### Adjusting the pressure to set the minimum direct gap of Hf3GeO8 (Cmmm)

In this section, the pressure was sought at which the minimum direct gap of Hf3GeO8 (Cmmm) reached 2.03 eV to within 0.01 eV. The runs were made with r2SCAN in VASP 6.6.1. Calculations could be performed at 0, 3, 6, 9 and 12 GPa, and at these settings alone.

At 12 GPa, the first calculation yielded 2.06 eV.

The first run used the extreme setting at one end of the available range, and its value was already too high. Only settings on one side of it could therefore bring the value down, and the next run used 9 GPa, which gave 2.03 eV. The result was therefore close enough to the target of 2.03 eV, and no further runs were made.